**Finding a target electron affinity among films with (11-20) faces**

We search among 8 films with (11-20) faces for one with an electron affinity of 3.681 eV within 0.040 eV, computing one candidate after the other with PBE+D3(BJ) in VASP. A relaxation with r2SCAN provides the crystal structures used here.

From earlier calculations we already know the band gap of every candidate. The table collects these values.

| candidate | crystal structure | film | band gap (eV) |
|---|---|---|---|
| Al4Sb3As(11-20) | R3m | 10.7 Å | 0.6 |
| GaInAs2(11-20) | R3m | 6.2 Å | 0.4 |
| Al4GaSb5(11-20) | R3m | 4.3 Å | 1.4 |
| AlGaInAs3(11-20) | P3m1 | 4.1 Å | 1.8 |
| InN(11-20) | wurtzite | 7.1 Å | 0.5 |
| AlInSbP(11-20) | R3m | 10.8 Å | 0.8 |
| Al5SbAs3P(11-20) | R3m | 6.1 Å | 0.2 |
| AlGa2InSb4(11-20) | R3m | 11.0 Å | 0.6 |

We let earlier results guide the choice: for films with (11-20) faces, the electron affinity is mostly smaller where the band gap is larger.

The first candidate is Al5SbAs3P(11-20), and its electron affinity comes out as 4.955 eV.

Too high, so we turn to a larger band gap and pick Al4GaSb5(11-20) (1.4 eV). The result is 3.683 eV.

With this the target 3.681 eV is reached, and this crystal is our answer. The search uses two runs.